### Finding the biaxial strain in the (100) plane at which SrCaGa2H2F8 (I4/mmm) reaches a target minimum direct gap

The aim of this part is to find the biaxial strain in the (100) plane at which the minimum direct gap of SrCaGa2H2F8 (I4/mmm) reaches 4.63 eV, to within 0.02 eV, using PBEsol calculations in VASP. Only the settings -2, -1, 0, +1 and +2 % were available for the runs.

The first run, at 0 %, gives 4.53 eV. The result is below the target, but with only one run it is not clear in which direction to change the setting, so I ran a second calculation at +1 %, giving 4.44 eV. A straight line through the last two runs reaches the target at about −1.1 %, so the next run was made at the nearest available setting, −1 %, which gives 4.63 eV. This is close enough to the target of 4.63 eV, so the search ended after three runs.